The question is which biaxial strain in the (001) plane gives AlSb (zinc blende) a minimum direct gap of 1.312 eV, to within 0.007 eV, and it is answered by PBE calculations in VASP. Here the available settings are -3.6, -2.4, -1.2 and 0 %, and results exist for no others.

The first run, at 0 %, gives 1.256 eV. We started at one end of the available settings, and the value there is too low. Only the settings on the opposite side can help, so the next run uses -1.2 % and yields 1.312 eV. This meets the target of 1.312 eV within the tolerance, which ends the search.